We want the volume per atom of NbTeF2 (P4/mmm) to come to 21.141 Å³, within 0.070 Å³, by changing the biaxial strain in the (001) plane. Calculations with LDA in GPAW show when it does. Only the settings 0, +1.2, +2.4 and +3.6 % are available for runs.

A first run at +2.4 % gives 22.064 Å³. So far the result is too high. We know that stretching a crystal usually gives it more volume, so we move to +1.2 % and get 21.590 Å³. From the last two runs, a linear estimate puts the target at about +0.1 %. At 0 %, the nearest available setting, the result is 21.120 Å³. The result is within the tolerance, so no more runs are needed. The search took three runs.